**Searching crystals that contain indium for a wanted effective hole mass**

Here it is shown how one of 12 crystals that contain indium can be found with an effective hole mass within 0.020 mₑ of 0.634 mₑ. Each calculation is made with AM05 in VASP and covers a single candidate.

For each candidate, the band gap has been calculated before. The values are as follows.

| candidate | structure | band gap (eV) |
|---|---|---|
| YSc2In2N5 | R-3m | 0.6 |
| GaInP2 | P-4m2 | 1.0 |
| Ga3In2P5 | R3m | 0.8 |
| YV2InO8 | I-4 | 2.0 |
| Sc2AlIn2N5 | R-3m | 1.3 |
| AlIn2N3 | P3m1 | 0.4 |
| Y2ScInN4 | P2/m | 0.7 |
| AlGaInAs3 | C222_1 | 0.5 |
| YAlInN3 | P3m1 | 1.5 |
| Al3InSb2AsP | Cm | 0.8 |
| AlGaInP3 | P3m1 | 1.1 |
| AlGaIn2N4 | Cm | 0.6 |

For crystals that contain indium, the band gap and the effective hole mass have mostly risen together in earlier results: a larger band gap went with a larger effective hole mass. The next candidate is chosen on this basis.

The search is started with YAlInN3. Its effective hole mass comes out as 0.681 mₑ. The value is too high. The next candidate is therefore Sc2AlIn2N5, whose band gap of 1.3 eV is smaller, and 0.638 mₑ is found for it. Since the result is close enough to the target, 0.634 mₑ, this crystal is taken as the answer.